## Search over biaxial strain in the (0001) plane for a given maximum atomic spin moment of MnSiSb2 (P3m1)

At which biaxial strain in the (0001) plane does the maximum atomic spin moment of MnSiSb2 (P3m1) come to 3.428 μB, within 0.010 μB? Calculations with PBEsol in GPAW are used to answer this. Before the present calculations, each structure was relaxed with LDA. The available settings are limited to -1.5, 0, +1.5 and +3 %.

Starting at 0 %, the result is 3.275 μB. The value is too low. A single run gives no direction, so a second run follows at +1.5 %, giving 3.353 μB. The last two runs define a straight line that meets the target at about +2.9 %. Running at the nearest available setting, +3 %, gives 3.429 μB. With this result the target of 3.428 μB is met within the tolerance, after three runs in total.